Searching among crystals that contain zinc for a chosen band gap

The search covers 10 crystals that contain zinc, with the goal of a band gap of 1.763 eV within 0.200 eV. One candidate at a time is calculated with PBE0@PBE, run in GPAW 26.7.0. Before these calculations, all structures were relaxed with r2SCAN. The mean atomic mass of each candidate is known beforehand and appears in the table below.

| candidate | structure | mean atomic mass (u) |
|---|---|---|
| SrCa3Zn2As4 | Amm2 | 63.83 |
| SrCa3Zn2N4 | Amm2 | 39.46 |
| ZnGeP2 | I-42d | 49.99 |
| MgZnSe2 | P3m1 | 61.91 |
| SrCa3Zn2P4 | Amm2 | 46.25 |
| ZnSiO3 | R-3 | 28.29 |
| MgZn3Se3S | Pm | 61.18 |
| Zn2Cd4Te5Se | Pmm2 | 108.11 |
| Zn2CdO3 | Cm | 48.53 |
| CaZnSi2O6 | C2/c | 25.76 |

In earlier results for crystals that contain zinc, candidates with a higher mean atomic mass have mostly had a smaller band gap. This is used here to narrow the choice.

The first candidate is MgZn3Se3S, and its band gap comes out as 3.360 eV.

The value is above the target. The next candidate therefore has a higher mean atomic mass: SrCa3Zn2As4, at 63.83 u, gives 1.714 eV.

The result falls within the tolerance, so this crystal is the one sought, found after two runs.